Crystals of space group Cmmm that contain palladium screened for a given degree of spin polarisation near the Fermi level

We searched 10 crystals of space group Cmmm that contain palladium for one with a degree of spin polarisation near the Fermi level of 74.6 %, within 2.0 %, calculating the degree of spin polarisation near the Fermi level of each candidate in turn with PBEsol in VASP 6.6.1. We started from the volume per atom of the candidates, which earlier calculations had already provided, as given below.

```
candidate    volume per atom (Å³)
Ni5Pd2Pt                    12.15
MnFePdPt                    13.78
MnNi2Pd2Pt3                 13.56
Fe2Ni2PdPt3                 13.11
Fe2PdPt                     13.28
CoPd                        12.66
Co3Pd                       11.59
FePd3                       13.99
Co2NiPd                     11.61
MnPd7                       14.42
```

We used a trend seen in earlier results for crystals of space group Cmmm that contain palladium: a larger volume per atom mostly went with a lower degree of spin polarisation near the Fermi level.

1. We started with MnPd7, which gave 9.1 %.
2. Since the value was too low, the next candidate had a smaller volume per atom. This was Co2NiPd, with a volume per atom of 11.61 Å³, and it gave 75.2 %.

This crystal met the requirement, and no further candidates were checked.